Goal: a density of 5.334 g/cm³ for Co2Ni2RuSi10 (R3m), within 0.006 g/cm³, by tuning the pressure. Calculations: PET-OMAD-S in UPET. I can only run the calculations at 0, 1.5, 3 and 4.5 GPa.

At 0 GPa the result is 5.206 g/cm³. The current value is too low, and pressure raises the density. That points me to 1.5 GPa, which came out at 5.251 g/cm³. By a straight line through the last two results, the target lies at about 4.3 GPa. I ran the nearest setting, 4.5 GPa, and got 5.336 g/cm³. Close enough to 5.334 g/cm³. Search done.